This section finds, by MACE-MPA-0 calculations in MACE 0.3.16, the biaxial strain in the (001) plane at which the volume per atom of FeCo3Pt4 (P-4m2) comes within 0.010 Å³ of 13.840 Å³. Calculations are available only at -0.75, 0, +0.75 and +1.5 %.

At 0 %, the calculation yields 13.687 Å³.

It is known that stretching a crystal usually gives it more volume. As the value so far is too low, the search continued with +0.75 %. The result was 13.768 Å³.

The straight line through the previous two results meets the target at roughly +1.42 %, so the next run is at +1.5 %, the closest setting available. It gives 13.845 Å³.

The deviation from the target 13.840 Å³ is within the tolerance, so the search stops here.